Among 14 crystals of space group R-3m, one with a longitudinal speed of sound of 11.2 km/s, within 0.1 km/s, is sought. Calculations with PBE in the unnamed code are run one candidate at a time.

The following table lists the candidates with their mean atomic mass, known beforehand.

| candidate | mean atomic mass (u) |
|---|---|
| KYS2 | 48 |
| Ta5W2C7 | 97 |
| Cr3AlCd2S8 | 47 |
| Al4CuIr | 61 |
| TaV2B6 | 39 |
| MgZn3Sn2O8 | 42 |
| Zn2Cr3AlS8 | 41 |
| ZrMoN2 | 54 |
| Si2B13 | 13 |
| KBiS2 | 78 |
| CsTe2O6 | 54 |
| CrAl3Cd2S8 | 44 |
| FeO | 36 |
| ScInN2 | 47 |

We choose candidates using a trend in earlier results for crystals of space group R-3m. In these, the longitudinal speed of sound is mostly lower when the mean atomic mass is higher.

1. First, KBiS2 is calculated. The result is 3.8 km/s.
2. The value falls short of the target. Si2B13, whose mean atomic mass is lower at 13 u, is calculated next. It gives 11.2 km/s.

The value fits the target within the tolerance. The search ends after two runs.